Determination of the biaxial strain in the (001) plane that yields a target volume per atom in BaSr3O4 (Pm-3m)

We determine the biaxial strain in the (001) plane at which the volume per atom of BaSr3O4 (Pm-3m) reaches 18.01 Å³ to within 0.05 Å³, using HSE06 calculations performed with the unnamed plane-wave code. Runs could be performed exclusively at -2, -1, 0, +1 and +2 %, and no intermediate settings were considered.

We begin at 0 %, which gives 18.23 Å³. The current value is too high. As stretching a crystal usually gives it more volume, the appropriate next setting is -2 %, for which the calculation returned 17.75 Å³. The straight line through the preceding two runs meets the target at roughly -0.9 %. At the nearest available setting, -1 %, the result is 17.98 Å³. The value thus meets the target of 18.01 Å³ within the stated tolerance, and the search ends here after three runs.